The question: at which share of Na replaced by Li does the mean nearest-neighbour distance of NaYS2 (R-3m) reach 2.76 Å, within 0.01 Å? Calculations with PBEsol in GPAW answer it. Runs are available only at 0, 33.3, 66.7 and 100 %.

The starting point is 66.7 %. There the value is 2.70 Å. This value is too low. One run does not show which way to go. So a second run is made at 0 %, and it gives 2.76 Å. The target was 2.76 Å. This result lies within the tolerance, so we stop after two runs.